A lattice parameter a of 5.586 Å, within 0.050 Å, is sought among 10 crystals of space group R3c. For this purpose, the candidates are calculated individually with CP2K at the PBE level. The following table gives the known mean atomic mass of each candidate.

```
candidate  mean atomic mass (u)
YGaO3                        41
ScBiO3                       60
LiTaO3                       47
LiNbSe3                      67
MgHfO3                       50
ScInO3                       42
AlInO3                       38
ScAlO3                       24
ScGaO3                       33
AlGaSe3                      67
```

For crystals of space group R3c, a higher mean atomic mass has been found in earlier results to go mostly with a larger lattice parameter a, and the selection was guided accordingly.

For ScAlO3, the first candidate, the lattice parameter a is calculated to be 5.107 Å.

This result is too low, so a crystal with a higher mean atomic mass is taken next: ScGaO3, with a mean atomic mass of 33 u. It gives 5.236 Å.

A straight line through the last two results places the target at a mean atomic mass of about 57 u. Of the remaining candidates, ScBiO3 (60 u) comes closest and gives 5.791 Å.

Based on a straight line through the last two values, the target lies at a mean atomic mass of approximately 50 u. The closest candidate not yet calculated is MgHfO3, at 50 u, and its result is 5.315 Å.

No further candidate was identified. On the basis of the calculated values and the rule applied throughout the search, a mean atomic mass between 50 u and 60 u would be required, and no untried crystal lies in this range. The closest value obtained was 5.791 Å, for ScBiO3.